# Adjustment of biaxial strain in the (001) plane to meet a volume per atom specification for ReW3Se6S2 (Pm)

The task is to locate the biaxial strain in the (001) plane at which ReW3Se6S2 (Pm) reaches a volume per atom of 19.15 Å³, with a tolerance of 0.02 Å³. Calculations were done with PBE+D3(BJ) in GPAW 26.7.0. Only the following settings can be checked: 0, +0.5, +1 and +1.5 %.

Starting at 0 % yields 19.02 Å³. So far the value is too low, and stretching a crystal usually gives it more volume. On that basis +1 % is next. Outcome: 19.30 Å³. On a linear estimate the target lies at about +0.46 %. Running at the nearest available setting, +0.5 %, yields 19.15 Å³. Since this is within tolerance, the search ends after three runs.